Calculations with PBE, performed in the unnamed code, are used to determine the biaxial strain in the plane normal to [111] at which KTaO3 (cubic perovskite) attains a shortest interatomic distance of 2.021 Å, to within 0.001 Å. The set of settings at which calculations were possible is limited to 0, +0.5, +1, +1.5, +2 and +2.5 %.

The starting point is 0 %, for which the calculation returns 2.012 Å.

The value obtained so far is too low. Since stretching a crystal usually moves its atoms apart, the next run uses +1.5 %, which gives 2.025 Å.

A linear estimate from the last two runs places the target near +1.04 %. The closest setting that can be used is +1 %, and there the value is 2.021 Å.

With this result inside the tolerance, the search is complete after three runs.

A summary of all runs, in the sequence in which they were made, is provided below.

| strain (%) | shortest distance (Å) |
|---|---|
| 0 | 2.012 |
| 1.5 | 2.025 |
| 1 | 2.021 |